**Progress on finding the pressure that gives CaCdHg6S8 (P-42m) the wanted minimum direct gap**

Our aim was to locate the pressure at which CaCdHg6S8 (P-42m) has a minimum direct gap of 1.05 eV, allowing a deviation of 0.02 eV, and we did this through a series of HSE06@PBE calculations in GPAW 26.7.0. The geometries entering these calculations come from an earlier relaxation with PBE. The set of settings we were able to run comprises 0, 2, 4 and 8 GPa and nothing else.

At 0 GPa, the first calculation returned 1.00 eV. Since the first result was too low and had come from a setting at the edge of the range, every remaining candidate lay on a single side of it. The search moved to 4 GPa, and this run gave 1.15 eV.

A linear estimate from the latest two points places the target at roughly 1.3 GPa, and the run at the nearest setting, 2 GPa, returned 1.08 eV. With the neighbouring settings 0 GPa and 2 GPa bracketing the target of 1.05 eV but neither result within the tolerance, the search concluded without success. Of the two, 2 GPa came nearest, at 1.08 eV. Linear interpolation between them gives an estimate of about 1.2 GPa.